Determination of the pressure that yields a prescribed mean nearest-neighbour distance in CdCu2SiSe2S2 (Fmm2)

Calculations with SevenNet-l3i5 in SevenNet are used to find the pressure for which CdCu2SiSe2S2 (Fmm2) attains a mean nearest-neighbour distance of 2.278 Å, to within 0.001 Å. The settings considered here are restricted to 0, 0.5, 1 and 2 GPa.

A first calculation at 0 GPa gives 2.297 Å. It is known that pressure usually brings the atoms closer together. With the current value too high, the calculation was therefore repeated at 0.5 GPa, which yielded 2.292 Å. A linear estimate from the last two runs places the target near 1.90 GPa. The closest setting available is 2 GPa, and it yields 2.278 Å. With this value, the target of 2.278 Å is met within the tolerance, so the search was ended after three runs.